The task is to find which of 11 crystals of space group R3c that contain oxygen has a minimum direct gap of 0.5 eV, within 0.1 eV. The minimum direct gap is computed with PBE in VASP, one candidate at a time. The formation energies of the candidates, known from earlier calculations, are as follows:

| candidate | formation energy (eV/atom) |
|---|---|
| CdTiO3 | −2.233 |
| HfMnO3 | −2.664 |
| TiZnO3 | −2.368 |
| VIrO3 | −1.317 |
| YScO3 | −3.549 |
| HfZnO3 | −2.646 |
| MgZrO3 | −3.135 |
| LaScO3 | −3.524 |
| MgTiO3 | −2.963 |
| MgHfO3 | −3.216 |
| ZnSiO3 | −2.008 |

In earlier results for crystals of space group R3c that contain oxygen, candidates with a higher formation energy mostly showed a smaller minimum direct gap. That trend guides the selection here.

Run 1: ZnSiO3, giving 3.4 eV.

Since the value is too high, the next choice is VIrO3, whose formation energy of −1.317 eV/atom is higher. It yields 0.5 eV.

That meets the requirement, and this crystal is the one the search was after. The search took two runs.